To see where the mean nearest-neighbour distance of ZrHfTiN3 (Imm2) comes to 2.204 Å within 0.002 Å, I varied the biaxial strain in the (001) plane and calculated each case with PBE in VASP. Runs are possible only at -3, -2, -1 and 0 %.

At 0 %, the first result was 2.211 Å. The last result was too high, and since stretching a crystal usually moves its atoms apart, -2 % was the sensible next setting. That run gave 2.191 Å. From a linear estimate based on the last two results, the target should lie near -0.7 %. I ran the closest available setting, -1 %, and got 2.203 Å. This meets the target of 2.204 Å within the tolerance, and I ended the search after three runs.